Calculations with PBE, performed in VASP 6.6.1, are used to determine the strain along [010] under uniaxial stress at which the volume per atom of Al2InP3 (Pmm2) equals 22.70 Å³ to within 0.02 Å³. Within this study, a crystal can be evaluated at 0, +1, +2 and +3 % only.

At +2 %, the initial calculation yields 22.74 Å³. So far the value is too high. It is known that stretching a crystal usually gives it more volume. The search therefore moves to +1 %, and the result is 22.64 Å³. The adjacent settings +1 % and +2 % enclose the target of 22.70 Å³ between their results, and no further setting lies between them. Neither result is within the tolerance. The closest result is that of +2 %, 22.74 Å³, and a straight line between the two reaches the target near +1.6 %.